The aim is a band gap of 1.028 eV for SnS2 (P6_3mc), within 0.020 eV. The biaxial strain in the (0001) plane required is searched for with PBE+D3 in CP2K. Calculations are available for -1.6, -0.8, 0, +0.8 and +1.6 % only.

The search is started at 0 %, which gives 0.873 eV. With the value too low and only one run available, the direction is unknown. A second run is therefore made at +1.6 %, giving 0.707 eV.

A straight line through the last two runs reaches the target at about -1.49 %. The nearest available setting, -1.6 %, gives 1.041 eV. The target is thus met within the tolerance after three runs.

Each run described above is listed in the table, in order of execution.

```
strain (%)  band gap (eV)
0                   0.873
1.6                 0.707
-1.6                1.041
```